### Density of NbW3C2N2 (Pmm2) as a function of biaxial strain in the (001) plane, and where it meets the target

The task was to find, by calculation with PET-OMat-S in UPET, the biaxial strain in the (001) plane at which NbW3C2N2 (Pmm2) has a density of 13.45 g/cm³ within 0.04 g/cm³. I should say that runs are possible at -2, -1, 0, +1 and +2 % and at nothing in between.

The first run was at 0 %, with a result of 13.53 g/cm³.

The value so far is too high. Since stretching a crystal usually lowers its density, the next setting belongs on the side that corrects this, so I tried +1 %, which gives 13.33 g/cm³. The closest result comes from 0 %, at 13.53 g/cm³, and it still lies outside the tolerance. The target of 13.45 g/cm³ sits between the results for 0 % and +1 %, two neighbouring settings, and a straight line between those results would reach it at about +0.4 %.